# Search over strain along [010] under uniaxial stress for a wanted volume per atom of Al2InP3 (Pmm2)

Which strain along [010] under uniaxial stress gives Al2InP3 (Pmm2) a volume per atom of 22.26 Å³ within 0.02 Å³? Runs with r2SCAN in VASP 6.6.1 answer this. Runs are possible only at 0, +1, +2 and +3 %.

First run at 0 % gives 22.06 Å³.

The result is too low, and stretching a crystal usually gives it more volume. The search therefore continues with +2 %, giving 22.27 Å³. The search is complete after two runs, as this result lies within tolerance.